Goal: a maximum zone-centre phonon frequency without LO shift of 1100.24 cm⁻¹ for SiC (wurtzite), within 0.60 cm⁻¹, set by strain along [11-20] under uniaxial stress. All runs are EDIP calculations in LAMMPS. The available settings are limited to -1.5, -1, -0.5 and 0 %. No other values can be run.

The first run, at 0 %, gives 1093.41 cm⁻¹. The opening run at the end of the available range fell short of the target. With one side excluded, -1 % is tried next. It gives 1098.96 cm⁻¹.

Right direction, too short a step. At -1.5 % the result is 1101.89 cm⁻¹. Look at -1.5 % and -1 %. No other setting lies between them. The target of 1100.24 cm⁻¹ falls between their results. But both results miss the tolerance. So the search ends with -1 % as the closest, at 1098.96 cm⁻¹. Drawing a straight line between the two results gives about -1.22 %.

The following table summarizes each run in the sequence in which it was carried out.

```
strain (%)  max. phonon at Γ, no LO shift (cm⁻¹)
0                                        1093.41
-1                                       1098.96
-1.5                                     1101.89
```